**Search among crystals that contain barium for a target elastic constant C11**

Goal: find which of 14 crystals that contain barium has an elastic constant C11 of 214 GPa, within 10 GPa. Candidates are calculated one at a time with r2SCAN in VASP 6.6.1.

Earlier calculations have already provided the formation energy of every candidate:

| candidate | structure | formation energy (eV/atom) |
|---|---|---|
| BaCrO3 | cubic perovskite | -2.580 |
| Ba2AgSbO6 | I4/m | -1.962 |
| BaIn3 | Cu3Au type | -0.333 |
| Ba2NiWO6 | Fm-3m | -2.651 |
| BaSrZr2O6 | P4/mmm | -3.625 |
| Ba2TiPbO6 | P4mm | -2.674 |
| BaCaZr2O6 | P4/mmm | -3.554 |
| Ba2YNbO6 | Fm-3m | -3.453 |
| Ba2ZrPbO6 | P4/mmm | -2.797 |
| BaNbPO2 | P4/mmm | -2.086 |
| Ba2TaAlO6 | P4/mmm | -3.286 |
| Ba3N | P6_3/mcm | -0.479 |
| BaMgSi | P4/nmm | -0.476 |
| BaCl2 | fluorite | -2.936 |

For crystals that contain barium, earlier results link a higher formation energy mostly to a lower elastic constant C11. The next candidate is chosen accordingly.

The first calculation, for Ba3N, gives 22 GPa. The value falls short, so we choose a lower formation energy. BaCrO3, with -2.580 eV/atom, gives 231 GPa. The result is above the target, so the next candidate has a higher formation energy. BaNbPO2, at -2.086 eV/atom, gives 249 GPa. With BaNbPO2, the value moved away from the target despite the guide, so formation energy does not account for everything. Further candidates follow. Since the value is too high, we pick Ba2AgSbO6, whose formation energy is higher at -1.962 eV/atom. The result is 218 GPa. This crystal fits the target within tolerance, so the search stops here.